Screening crystals that contain lithium for a target density of states at the Fermi level

Which of 8 crystals that contain lithium has a density of states at the Fermi level of 0.33 states/eV per atom, within 0.01 states/eV per atom? The density of states at the Fermi level is calculated with PBE in VASP, one candidate at a time.

For each candidate, the mean nearest-neighbour distance from previous calculations is given in the table below.

```
candidate    structure  mean nearest-neighbour distance (Å)
Li2AlPd          F-43m                                2.642
LiAuSe2           C2/c                                2.540
LiMg2In2Ir3      P-4m2                                2.754
LiMg2Sc3In2      P-4m2                                3.029
Li2GaPd          F-43m                                2.641
LiMg2In2Ni3      P-4m2                                2.696
Li2InPd          F-43m                                2.775
Li2In3Sn2Pb       Pmmm                                3.236
```

The choice of candidates follows a trend seen in earlier results for crystals that contain lithium, where a larger mean nearest-neighbour distance mostly goes with a higher density of states at the Fermi level.

1. First, LiAuSe2 is calculated. Its density of states at the Fermi level is 0.14 states/eV per atom.
2. Since the value falls short of the target, a crystal with a larger mean nearest-neighbour distance is chosen next. This is LiMg2In2Ir3, at 2.754 Å, which gives 0.26 states/eV per atom.
3. The value lies below the target, so Li2InPd, whose mean nearest-neighbour distance is larger at 2.775 Å, is calculated next. It gives 0.38 states/eV per atom.

Outcome of the screening: no match. Expected range of mean nearest-neighbour distance, from the results and the search rule: 2.754 Å to 2.775 Å. Untried candidates in that range: none. Closest computed value: 0.38 states/eV per atom, for Li2InPd.